At which strain along [0001] under uniaxial stress does the uniaxial stress of NbPt6Mo (P-6m2) come to -3.6 GPa, within 0.7 GPa? This is determined below with r2SCAN in VASP. The settings considered here are restricted to -2, -1, +1 and +2 %.

The search is begun at +1 %, where 3.2 GPa is found. It is known that more stretching needs more tensile stress. With the current value too high, the calculation was therefore repeated at -1 %, which yielded -3.4 GPa. The result is therefore sufficiently close to the target of -3.6 GPa, and no further runs were needed.